# Finding the biaxial strain in the (0001) plane that gives ScInPN (P3m1) a chosen density

At which biaxial strain in the (0001) plane does the density of ScInPN (P3m1) reach 4.21 g/cm³, to within 0.01 g/cm³? We answer this with PBE calculations in VASP. The set of possible settings is limited to 0, +0.75, +1.5 and +2.25 %.

We start at 0 % and obtain 4.28 g/cm³. The current result is too high. We know that stretching a crystal usually lowers its density, so we move to +0.75 %, and the value there is 4.25 g/cm³.

From the last two runs, a linear estimate places the target at about +1.75 %. At +1.5 %, the nearest available setting, we obtain 4.21 g/cm³. The result lies within the tolerance, and the search is done after three runs.